Identifying a crystal with a specified band gap among crystals that contain gallium

Among 11 crystals that contain gallium, a crystal is sought whose band gap lies within 0.06 eV of 0.44 eV. The band gap is obtained candidate by candidate from PBEsol calculations in VASP.

Earlier calculations provide the mean nearest-neighbour distance for every candidate, as set out in the following table.

```
candidate,structure,mean nearest-neighbour distance (Å)
YAl2Ga2InSb6,Cm,2.6904
Al3Ga2InAs6,P3m1,2.4727
Ga2S3,C2/m,2.2997
MgGaTe2I,P2/m,2.7936
GaAgTeO,R3m,2.5198
GaTlAg2O4,P-3m1,2.0764
AlGa6InN8,P-42m,1.9441
ScAl2GaO6,I-42m,1.8955
Ga5BAs6,Pmm2,2.3243
Ga2SbP,P4/mmm,2.7047
Ga2In2SbAs3,P3m1,2.5657
```

Earlier results for crystals that contain gallium show that those with a larger mean nearest-neighbour distance mostly have a smaller band gap, and this guides the choice of candidates.

The search started from Ga2S3, for which the calculated band gap is 0.57 eV. Because the result is too high, a candidate with a larger mean nearest-neighbour distance followed, namely Ga5BAs6 with 2.3243 Å. The calculated value is 0.51 eV. As the value is too high, the search moved to a larger mean nearest-neighbour distance, taking Al3Ga2InAs6 (2.4727 Å). The outcome was 0.33 eV. The search now ends without a result. According to the results so far and the rule that directed the search, a mean nearest-neighbour distance between 2.3243 Å and 2.4727 Å would be needed. None of the candidates not yet tried has a value in that range. The closest result belongs to Ga5BAs6, with 0.51 eV.